Searching crystals of two elements for a target maximum atomic orbital moment

Among 12 crystals of two elements, we looked for a maximum atomic orbital moment of 0.077 μB, within 0.004 μB. The maximum atomic orbital moment was computed with PBEsol+SOC in VASP for one candidate at a time. All structures were first relaxed with r2SCAN.

Earlier calculations give the maximum atomic spin moment of every candidate. These values are listed below.

| candidate | max. spin moment of an atom (μB) |
|---|---|
| CoNi3 (Cu3Au type) | 1.684 |
| Co7Ni2 (P-31m) | 1.689 |
| MnNi3 (Cu3Au type) | 3.166 |
| VO2 (P4_2/mnm) | 1.029 |
| TiCu3 (Cu3Au type) | 0.591 |
| Ti3Ag5 (Amm2) | 0.982 |
| CoPt (P4/mmm) | 1.835 |
| Fe2O3 (R-3c) | 3.229 |
| Co7Pt (Fm-3m) | 1.774 |
| VCo (CsCl type) | 1.209 |
| CrN (rock salt) | 2.439 |
| TiAg3 (P6_3/mmc) | 0.760 |

Among crystals of two elements, a larger maximum atomic spin moment mostly goes with a larger maximum atomic orbital moment, according to earlier results. This trend guided the search. For Co7Ni2, the first candidate, the maximum atomic orbital moment is 0.070 μB. The result falls short of the target. CoPt, with its larger maximum atomic spin moment of 1.835 μB, gives 0.098 μB. The value is too high. The next candidate, Co7Pt, has a smaller maximum atomic spin moment of 1.774 μB and gives 0.081 μB. The result is within the tolerance, so the search ends with this crystal after three runs.